**Search over pressure for a chosen mean nearest-neighbour distance in Al4CuPt (P4/mmm)**

This section records a search for the pressure that brings the mean nearest-neighbour distance of Al4CuPt (P4/mmm) to 2.513 Å, with a tolerance of 0.002 Å. All runs use PBE in VASP. Calculations are available only at the following settings: 0, 2, 4 and 6 GPa.

Starting at 6 GPa, the result is 2.497 Å. The next run uses 2 GPa and gives 2.527 Å. This choice follows from the value so far being too low, since pressure usually brings the atoms closer together. A linear estimate based on the last two runs gives about 3.9 GPa. Taking the nearest available setting, 4 GPa, the result is 2.512 Å. That is close enough to 2.513 Å, and no further runs are made. In total three runs were needed.